To find a crystal with a mean nearest-neighbour distance of 2.204 Å, within 0.020 Å, among 10 crystals of space group P-4m2, we calculate the mean nearest-neighbour distance of the candidates one by one, with MACE-MPA-0 in MACE 0.3.16. Each candidate's mean atomic mass is known in advance. Here they are.

| candidate | mean atomic mass (u) |
|---|---|
| ZrTa2NbO8 | 56.2 |
| RbAlCuN2 | 40.8 |
| Zr2HfGeS8 | 57.5 |
| GaSbP2 | 63.4 |
| ZrHf2NbSe8 | 97.7 |
| In3AgP2Se2 | 84.0 |
| GaIn3Pt2 | 134.1 |
| FeCo3Cu3W | 75.9 |
| HfTiTe4 | 122.8 |
| BiSbO4 | 65.8 |

In earlier results for crystals of space group P-4m2, the mean atomic mass and the mean nearest-neighbour distance mostly rise together: a higher mean atomic mass tends to come with a larger mean nearest-neighbour distance. This informs which candidate we take. The first candidate is ZrHf2NbSe8, and its mean nearest-neighbour distance comes out as 2.680 Å. The result exceeds the target. Next comes RbAlCuN2, with a lower mean atomic mass of 40.8 u, and it gives 2.192 Å. So this is the crystal in question, and no further candidates need to be checked.